The task is to find the strain along [001] under uniaxial stress at which CoSi2 (fluorite) has a Fermi velocity of 7.835 ×10⁵ m/s, within 0.005 ×10⁵ m/s. The calculations are carried out with r2SCAN in the unnamed code. The runs are restricted to -3, -2, -1 and 0 %, and no other settings can be used.

A first run at 0 % yields 7.906 ×10⁵ m/s. At the extreme setting the value is too high. With no setting further out to try, the search has to continue on the opposite side, and −2 % is the next candidate. Its result is 7.838 ×10⁵ m/s. This is within the tolerance, so the search stops here.